At what pressure does VCoSe4 (Cmmm) reach a density of 6.49 g/cm³, within 0.03 g/cm³? I addressed this with a series of LDA calculations in VASP 6.6.1. Calculations can be carried out only at the following settings: 0, 2.5, 5, 7.5 and 10 GPa.

The initial calculation at 7.5 GPa resulted in 6.89 g/cm³. Given that pressure raises the density, and that the value so far was too high, the appropriate next setting was 2.5 GPa. At this setting I found 6.64 g/cm³. A linear estimate from the last two runs places the target near -0.5 GPa. I therefore ran at 0 GPa, the closest setting available, and obtained 6.50 g/cm³. The result agrees with the target within the tolerance, and the search was complete after three runs.